This section reports on a search for the biaxial strain in the (001) plane at which InP (zinc blende) attains an in-plane stress of 0.80 GPa, with a tolerance of 0.20 GPa. All runs use GFN1-xTB in tblite. Calculations can be carried out only at the following settings: -2, -1, +1 and +2 %.

The initial run was made at −1 % and produced −0.79 GPa. The value obtained so far is too low. Since more stretching needs more tensile stress, the next run was made at +2 %, which gives 1.50 GPa. On a straight-line estimate through the last two results, the target lies at about +1.1 %. The next run was therefore made at +1 %, the nearest possible setting, and gave 0.76 GPa. The tolerance is met, and the search is accordingly closed.